The task is to find which of 12 films that contain arsenic has a work function of 5.2 eV, within 0.1 eV. The work function is calculated for one candidate at a time, with r2SCAN in the unnamed plane-wave code. We begin from the mean nearest-neighbour distances obtained in earlier calculations, shown for each candidate in the table that follows.

```
candidate        crystal structure    film  mean nearest-neighbour distance (Å)
BaHfAs2(11-20)                R-3m   6.0 Å                                2.788
Sc5As4Se(110)                 I4/m  12.1 Å                                2.619
ZrPd7As2(100)               I4/mmm   8.1 Å                                2.548
AlAs(001)                rock salt   5.2 Å                                2.513
FeAs2(100)                    Pnnm   5.2 Å                                2.348
Y4ScAs5(001)                  I4/m   8.5 Å                                2.810
In2CuAsSe2(100)              I-4m2   6.3 Å                                2.500
InAs(110)                rock salt  16.0 Å                                2.775
BAs(110)               zinc blende   5.1 Å                                2.042
SrPtAs(11-20)             P6_3/mmc  10.7 Å                                2.665
Sr2As(100)                  I4/mmm   9.5 Å                                3.162
BaPdAs(11-20)                P-6m2   4.3 Å                                2.642
```

Since earlier results for films that contain arsenic show that a larger mean nearest-neighbour distance mostly comes with a smaller work function, we choose the next candidate with this in mind. Beginning with Sc5As4Se(110), we find a work function of 3.8 eV. As this falls short, the next choice is FeAs2(100), whose mean nearest-neighbour distance of 2.348 Å is smaller, and its result is 5.2 eV. This crystal satisfies the target of 5.2 eV, which ends the search.